One at a time, 15 crystals of three elements are calculated with LDA in GPAW 26.7.0 until one shows a band gap of 0.7 eV, within 0.1 eV. Prior to the calculations, PBE was used to relax the crystal structures.

Listed below is the mean atomic mass of every candidate, which is known in advance.

\begin{tabular}{lr}
\hline
candidate & mean atomic mass (u) \\
\hline
ZrSn3O8 (P3m1) & 47.95 \\
TaCrC2 (R-3m) & 64.24 \\
SrSnSe2 (R-3m) & 91.07 \\
CsCaF3 (cubic perovskite) & 46.00 \\
Ga2InN3 (Immm) & 49.38 \\
HfTiO4 (Pmmm) & 48.39 \\
VAlO4 (I-4m2) & 23.65 \\
MnPtAs (half-Heusler) & 108.31 \\
Cs5AgSe3 (P-62m) & 112.15 \\
InBO3 (R-3c) & 34.73 \\
BaRu2As2 (I4/mmm) & 97.86 \\
CsSb2S4 (P-1) & 72.10 \\
Co4GeBi (P-6m2) & 86.22 \\
GePbBi2 (P3m1) & 174.45 \\
Zr4Co7Ge6 (Im-3m) & 71.37 \\
\hline
\end{tabular}

The choice is guided by earlier results for crystals of three elements: in these, a higher mean atomic mass mostly comes with a smaller band gap.

Calculated first, GePbBi2 gives 0.0 eV. The value falls short, so the choice falls on a lower mean atomic mass: Cs5AgSe3 (112.15 u) yields 0.7 eV. Since this is within the tolerance of the target value, this crystal is the one that was looked for, found after two runs.